Finding the strain along [1-100] under uniaxial stress that gives B (R-3m) a chosen minimum direct gap

This section asks what strain along [1-100] under uniaxial stress brings the minimum direct gap of B (R-3m) to 1.53 eV. A tolerance of 0.02 eV applies, and the calculations use PBEsol in VASP 6.6.1. Calculations are available only at -3, -1.5, 0, +1.5 and +3 %.

The initial run is made at 0 % and gives 1.66 eV. The target lies below this value. A second run at +1.5 % is needed to see which way the value moves. It returns 1.79 eV.

A linear estimate from the last two results points to about −1.5 %. The closest setting that can be used is −1.5 %. It yields 1.57 eV. The direction was correct, but the step was too short. The search continues at −3 %, which yields 1.53 eV. The target of 1.53 eV is thus met within the tolerance. The search ends after four runs.